**Matching a wanted band gap within crystals of space group P-3m1**

Among 10 crystals of space group P-3m1, the workflow searches for one with a band gap of 1.9 eV within 0.2 eV. The band gap is obtained from HSE06 calculations in VASP 6.6.1, one candidate at a time. The calculations start from structures that were relaxed earlier with r2SCAN. For all candidates, the mean atomic mass is available before the search begins. The values are as follows.

```
candidate  mean atomic mass (u)
YInN2                        58
Rb2PtC2                      78
ZnCd5O6                      60
Mg2ZnO3                      27
ScBiO3                       60
Sr2CaO3                      44
Hf2TeN2                     103
SrAl2C2                      33
Hg3TeSe2                    148
ZnSnTe2                     110
```

Among crystals of space group P-3m1, a higher mean atomic mass has mostly gone with a smaller band gap in earlier results. This trend guides the choice of candidates.

The first candidate is Hg3TeSe2, with a calculated band gap of 0.0 eV. Since the value is too low, a candidate with a lower mean atomic mass is chosen next. This is ZnSnTe2, whose mean atomic mass is 110 u, and its result is 0.0 eV. The result is below the target. The search therefore moves to a crystal with a lower mean atomic mass, Rb2PtC2 (78 u), which gives 1.8 eV. The target of 1.9 eV is met by Rb2PtC2, with a calculated value of 1.8 eV.